Among 11 films that contain carbon, the goal is an electron affinity of 1.67 eV, within 0.10 eV. Candidates are calculated individually with HSE06@PBE using GPAW. For the structures themselves, a relaxation with PBEsol was done first, and these calculations start from it. For each candidate we already have the band gap from earlier calculations:

```json
[
  {"candidate": "SnC(11-20)", "crystal structure": "wurtzite", "film": "5.3 Å, H-capped", "band gap (eV)": 3.84},
  {"candidate": "Se2C5O8(0001)", "crystal structure": "–", "film": "8 Å, Se at the surface", "band gap (eV)": 2.64},
  {"candidate": "BaP2C(10-10)", "crystal structure": "R-3m", "film": "6.0 Å", "band gap (eV)": 0.45},
  {"candidate": "InB3P4C8(110)", "crystal structure": "–", "film": "11 Å, In at the surface", "band gap (eV)": 0.70},
  {"candidate": "Sr2Li2TeC(100)", "crystal structure": "Pmn2_1", "film": "8.2 Å", "band gap (eV)": 0.65},
  {"candidate": "Cs2PtC2(11-20)", "crystal structure": "P-3m1", "film": "5.6 Å", "band gap (eV)": 1.30},
  {"candidate": "Pt2GeCO2(010)", "crystal structure": "Pc", "film": "10.8 Å", "band gap (eV)": 0.94},
  {"candidate": "Rb3Sr3Se2C3O7F3(11-20)", "crystal structure": "–", "film": "8 Å, Se at the surface", "band gap (eV)": 3.64},
  {"candidate": "K4C4S3N4O(010)", "crystal structure": "–", "film": "13 Å, O at the surface", "band gap (eV)": 5.32},
  {"candidate": "BaCSNCl(010)", "crystal structure": "P2_1/m", "film": "4.6 Å", "band gap (eV)": 5.37},
  {"candidate": "Si5Ge2C3(100)", "crystal structure": "C2", "film": "15.3 Å", "band gap (eV)": 0.87}
]
```

Earlier results for films that contain carbon suggest that a larger band gap usually goes with a smaller electron affinity, and we use that to guide the choice.

The first candidate is Rb3Sr3Se2C3O7F3(11-20), with an electron affinity of 2.01 eV.

Since the result is too high, I moved to a crystal with a larger band gap, namely SnC(11-20) (3.84 eV), which gives 1.68 eV.

This crystal matches the target within tolerance, which ends the search.